### The volume per atom of ZnGeN2 (R3m) as a function of pressure, and where it hits the target

We look for the pressure that brings the volume per atom of ZnGeN2 (R3m) to 10.7 Å³, within 0.1 Å³, calculating each setting with PBEsol in VASP. Only the settings 0, 5, 10 and 15 GPa are available, so the search is limited to these values.

First setting: 10 GPa. Result: 10.9 Å³. The current value is too high. From physics, pressure lowers the volume per atom. That points us to 15 GPa, and the run gives 10.7 Å³. This meets the target of 10.7 Å³ within the tolerance. The search is complete.